Using SIESTA with AM05, we calculate the formation energy of 12 crystals of space group R-3 one at a time until one comes within 0.0900 eV/atom of -0.6034 eV/atom.

The table below summarizes what earlier calculations give for the mean nearest-neighbour distance of each candidate.

```
candidate   mean nearest-neighbour distance (Å)
Sc2GaInO6                                2.0463
TaAg2SbO6                                2.0647
Pd4PtRuBi6                               2.7667
Lu2CdSiO6                                1.9312
K2LiOs2O6                                2.1416
La2AlBiO6                                2.0690
Li2NbBiO6                                1.9937
Na2LiOs2O6                               2.0536
Y2CdSiO6                                 1.9400
Li2TaSbO6                                1.9843
ScInO3                                   2.0741
In2CdSiO6                                1.9243
```

Among crystals of space group R-3, earlier results indicate that the mean nearest-neighbour distance and the formation energy tend to rise together. This is used to guide the choice.

The search opens with In2CdSiO6, and its formation energy is -1.6942 eV/atom. The value falls short, so we move to K2LiOs2O6, with a larger mean nearest-neighbour distance of 2.1416 Å, and obtain -1.3267 eV/atom. Too low, so a larger mean nearest-neighbour distance is called for. The next choice is Pd4PtRuBi6, at 2.7667 Å, and it yields -0.1308 eV/atom. The search ended without a match. Going by the results so far and the rule that guided the search, the wanted crystal should have a mean nearest-neighbour distance between 2.1416 Å and 2.7667 Å, but none of the untried candidates falls in that range. The closest result was that of Pd4PtRuBi6, at -0.1308 eV/atom.